At which share of S replaced by Se does the volume per atom of NbWS4 (Pm) reach 17.8 Å³, within 0.1 Å³? We answer this with PBE+D3(BJ) calculations in VASP 6.6.1. Runs are only possible at the settings 0, 25, 50, 75 and 100 %.

Starting at 25 %, the result is 18.5 Å³. The value is too high. With a single point the direction is unclear, so we try 75 %, which gives 19.7 Å³.

This step increased the distance to the target, so we try 0 % instead and get 17.8 Å³. The result lies within the tolerance, and the search ends after three runs.